**Finding the biaxial strain in the (001) plane that gives Ba2HfTiO6 (Pmm2) its target mean nearest-neighbour distance**

We want the biaxial strain in the (001) plane at which the mean nearest-neighbour distance of Ba2HfTiO6 (Pmm2) comes to 2.1470 Å, give or take 0.0008 Å. Calculations with PBEsol in the unnamed plane-wave code should tell us. For this study, runs are limited to 0, +0.8, +1.6 and +2.4 %, with nothing in between.

Our first run is at 0 %. It comes out at 2.1301 Å. So far the result is too low. We know that stretching a crystal usually moves its atoms apart, so that points to +0.8 % as the next setting. It gives 2.1365 Å. A straight line through the last two runs reaches the target at about +2.11 %. The nearest available setting is +2.4 %, which gives 2.1465 Å. Good enough: it is inside the tolerance band around 2.1470 Å, so no further runs are needed.